Which of 8 crystals that contain caesium has an effective hole mass of 1.199 mₑ within 0.040 mₑ? Candidates calculated in turn with vdW-DF-C09 using SIESTA 5.4.2.

Known values of band gap from previous calculations, per candidate:

| candidate | structure | band gap (eV) |
|---|---|---|
| CsKMg2F6 | Fm-3m | 6.7 |
| CsH | CsCl type | 2.7 |
| Cs3SnPb2Br9 | P-3m1 | 0.9 |
| Cs2ClF | P4/mbm | 5.2 |
| Cs3Sn2PbBr9 | P-3m1 | 0.5 |
| Cs2IF | P4/mbm | 3.4 |
| Cs2BrF | P4/mbm | 4.4 |
| Cs2HgS | Heusler | 1.8 |

Among crystals that contain caesium, those with a larger band gap have mostly had a larger effective hole mass in earlier results, so the search uses band gap as a guide.

Run 1, Cs2HgS: effective hole mass 1.039 mₑ.

This is too low, so the next candidate has a larger band gap: CsH, with 2.7 eV. It gives 0.422 mₑ.

Against the heuristic: CsH is further from the target. Band gap is not all that counts. Continuing. To bring the result up, CsKMg2F6 is calculated next, with a larger band gap of 6.7 eV. It gives 1.176 mₑ.

Accepted as the crystal looked for. Total: three runs.